The question is which of 11 crystals of space group I-42m has a longitudinal speed of sound of 4.93 km/s, within 0.05 km/s. The longitudinal speed of sound is calculated with PET-OMAD-S in UPET, one candidate at a time.

For reference, the table gives the volume per atom of all candidates. The numbers are from earlier calculations.

```
candidate   volume per atom (Å³)
Cu2HgSiSe4                 22.01
TlCd2AgSe4                 28.26
SrCu2SiS4                  19.16
ZnCu2SiSe4                 20.73
Al4SbAsP2                  22.98
AlGa2InAs4                 24.07
In4SbAsP2                  28.20
CdAg2GeSe4                 25.69
Ga4SbAsP2                  22.63
MgAg2SnS4                  23.21
NbCu3S4                    18.07
```

Among crystals of space group I-42m, a larger volume per atom usually goes with a lower longitudinal speed of sound. The search uses this to pick the next candidate.

The search starts with In4SbAsP2. The result is 4.08 km/s. This is too low. So a crystal with a smaller volume per atom is next: AlGa2InAs4, with 24.07 Å³. It gives 4.55 km/s. The linear estimate for the volume per atom is about 20.73 Å³. Of the remaining crystals, ZnCu2SiSe4 is closest, at 20.73 Å³. The value is 4.52 km/s. ZnCu2SiSe4 did not follow the tendency. Its result is further from the target. The volume per atom is not the whole story, and the search goes on. With the result below the target, the next choice is SrCu2SiS4, which has a smaller volume per atom of 19.16 Å³. Its result is 4.75 km/s. The value falls short of the target. The search moves to a smaller volume per atom. NbCu3S4 has 18.07 Å³ and gives 4.91 km/s. This matches the target of 4.93 km/s within the tolerance. The search ends with this crystal.